Share of Ru replaced by Pt needed to reach a target lattice parameter a in Ru (hcp)

For Ru (hcp), the question is which share of Ru replaced by Pt gives a lattice parameter a of 2.8184 Å, within 0.0040 Å. Calculations with SevenNet-0, run in SevenNet 0.13.0, are used to answer it. Keep in mind that runs exist only for 0, 25, 75 and 100 %, so the answer must be one of these settings.

The first run, at 0 %, gives 2.7389 Å. Run one used an extreme setting and fell short of the target. With only one direction left to try, 25 % came next and gave 2.7602 Å.

Drawing a straight line through the last two points gives about 93 % for the target. The nearest setting we can use is 100 %. It gives 2.8167 Å. This is within the tolerance, so the search ends here.